# Selection of a crystal from crystals of three elements for a set band gap

Among 11 crystals of three elements, a crystal with a band gap of 1.06 eV, to within 0.10 eV, was sought. Candidates were calculated one after another with HSE06, using PySCF. The calculations used structures that had previously been relaxed with r2SCAN. The candidates are listed below together with their mean atomic mass, which was known in advance.

```
candidate                   mean atomic mass (u)
LiAlSi (half-Heusler)                       20.7
In4BiSb3 (P-43m)                           129.2
ZnHg2Te3 (P3m1)                            141.6
CsCaBr3 (cubic perovskite)                  82.5
In2AsP (R3m)                                83.9
CsCu3S2 (P-3m1)                             64.6
Pb2SeS (R-3m)                              131.4
CdPb2S3 (Immm)                             103.8
TaNb3As4 (Cm)                               94.9
CsGeBr3 (cubic perovskite)                  89.1
SrSnO3 (cubic perovskite)                   50.9
```

For crystals of three elements, previous results indicated that the mean atomic mass and the band gap mostly moved in opposite directions, those with a higher mean atomic mass having a smaller band gap. This informed the selection. The search began with ZnHg2Te3, which gave a band gap of 0.34 eV. To raise the result, a candidate with a lower mean atomic mass was selected, namely In4BiSb3 (129.2 u). It gave 0.00 eV. The outcome for In4BiSb3 did not follow the rule of thumb, showing that the mean atomic mass was only a partial guide, and the search continued. As the value fell short of the target, the next candidate was CdPb2S3, whose mean atomic mass was lower at 103.8 u. The result was 1.09 eV. This crystal matched the target of 1.06 eV, and the search ended after three runs.